We search 15 crystals that contain selenium for one with a band gap of 1.279 eV (to within 0.100 eV), calculating candidates one by one with HSE06 in VASP 6.6.1. Before the calculations, the structures were relaxed using r2SCAN.

The table below gives the known mean atomic mass of every candidate.

```
candidate,structure,mean atomic mass (u)
AlAgSiTeSe3,P1,75
SnPb2Se3,I4/mmm,128
Ba4Y2ScInSe10,Cm,93
HfSe,WC type,129
Hg6Te3Se2S,P3m1,148
SnPb2Te2Se,Cm,145
ZnCu2GeSe4,Ama2,73
FeSe2,Pnnm,71
CdSnSe,Cmme,103
ScAl2GaSe6,R3,64
Zn3Hg3Te5Se,P3m1,126
BiSeI,Pnma,138
TlBiSe2,R-3m,143
Au3BiSe4,C2/m,139
Hf3TiSe8,P1,101
```

Among crystals that contain selenium, a higher mean atomic mass has mostly gone with a smaller band gap in earlier results. We use this to pick candidates.

HfSe comes first, and its band gap is 0.000 eV. Since the value falls short, we try AlAgSiTeSe3, whose mean atomic mass is lower at 75 u. It gives 2.696 eV. Drawing a straight line through the latest two results gives a mean atomic mass of about 103 u. We calculate CdSnSe (103 u) and obtain 0.000 eV. Fitting a straight line to the last two results gives a mean atomic mass near 90 u. Running Ba4Y2ScInSe10, at 93 u, yields 2.375 eV. A linear estimate from the last two points suggests a mean atomic mass near 98 u. Of those left, Hf3TiSe8, at 101 u, comes closest and yields 0.984 eV. We stop the search after five runs. Our results indicate a mean atomic mass in the range from 93 u to 101 u for the wanted crystal, aiming at 1.279 eV. None of the candidates not yet tried falls within this window. Hf3TiSe8's result, 0.984 eV, came closest.